We search 10 films with (100) faces for one with an electron affinity of 3.067 eV, within 0.060 eV. Each candidate is calculated separately with PBE in GPAW 26.7.0. Earlier calculations provide the following values of band gap for the candidates.

```
candidate       crystal structure             film  band gap (eV)
ZnSiN2(100)                Pna2_1            7.9 Å            2.0
Ga2O3(100)                   C2/m           12.1 Å            1.9
Al4GaAs5(100)                Imm2            6.1 Å            0.3
GaIn2As3(100)                Imm2            8.5 Å            0.9
SiGe4(100)                   C2/m  5.8 Å, H-capped            1.6
AlGa2As2P(100)               Imm2            4.0 Å            1.9
TeSe(100)                      C2           16.5 Å            0.6
AlIn2N3(100)               Cmc2_1           10.3 Å            0.8
Sr2ZrTiO6(100)               I4/m           11.4 Å            3.0
Al2GaAs3(100)                Imm2            4.1 Å            1.8
```

In films with (100) faces, a smaller electron affinity mostly goes with a larger band gap, according to earlier results. This guides the search.

First candidate: Al2GaAs3(100), with 3.671 eV.

Since the result is too high, the next candidate has a larger band gap: ZnSiN2(100), at 2.0 eV, giving 3.553 eV.

The linear estimate is a band gap of about 2.8 eV. The closest remaining candidate is Sr2ZrTiO6(100), at 3.0 eV, which gives 3.062 eV.

This crystal is the one we were looking for.